Which of 12 crystals that contain iridium has a Fermi velocity of 2.903 ×10⁵ m/s, within 0.100 ×10⁵ m/s? To answer this, we run vdW-DF-cx calculations in SIESTA, one candidate at a time. From earlier calculations, I already know the mean nearest-neighbour distance of every candidate:

<table>
<tr><th>candidate</th><th>mean nearest-neighbour distance (Å)</th></tr>
<tr><td>NbIr (P4/mmm)</td><td>2.7891</td></tr>
<tr><td>AlIr (CsCl type)</td><td>2.6023</td></tr>
<tr><td>HfIr3 (Cu3Au type)</td><td>2.7828</td></tr>
<tr><td>Co2AgIr (P4/mmm)</td><td>2.6116</td></tr>
<tr><td>CuIr (P4/mmm)</td><td>2.6393</td></tr>
<tr><td>RhIr (P4/mmm)</td><td>2.6945</td></tr>
<tr><td>NiIrSi (half-Heusler)</td><td>2.3895</td></tr>
<tr><td>TaIrWMo (F-43m)</td><td>2.7368</td></tr>
<tr><td>LiIn2Ir (Heusler)</td><td>2.8189</td></tr>
<tr><td>InCuAgIr (Pmmm)</td><td>2.7468</td></tr>
<tr><td>CuIr (R-3m)</td><td>2.6175</td></tr>
<tr><td>MgIr2Ge (Heusler)</td><td>2.6518</td></tr>
</table>

Earlier results for crystals that contain iridium show that those with a larger mean nearest-neighbour distance mostly have a higher Fermi velocity. I use this to guide the choice.

The search opens with CuIr (P4/mmm), which gives 3.374 ×10⁵ m/s. Because the result is too high, we move to a smaller mean nearest-neighbour distance and choose Co2AgIr (2.6116 Å). Its result is 2.883 ×10⁵ m/s. This matches 2.903 ×10⁵ m/s within the tolerance, so the search ends here after two runs.